## Pressure as a control on the minimum direct gap of Al2Ga2Se3S (P3m1)

The task was to find the pressure that brought the minimum direct gap of Al2Ga2Se3S (P3m1) to 1.692 eV, within 0.010 eV. Calculations were done with PBE+D3(BJ) in ABINIT 10.8.3. The available runs covered 0, 1.5, 3 and 6 GPa and no other settings.

The search began at 6 GPa, with a result of 1.876 eV. Because the first run, at an extreme setting, already gave a value that was too high, the search could only move in one direction. 1.5 GPa came next and gave 1.625 eV. A linear estimate from the last two runs put the target near 2.7 GPa, so we ran at 3 GPa, the closest setting available. It gave 1.698 eV. That result lay close enough to the target of 1.692 eV, so no further runs were made.

The runs described above are summarised below in chronological order.

```
pressure (GPa)  minimum direct gap (eV)
6                                 1.876
1.5                               1.625
3                                 1.698
```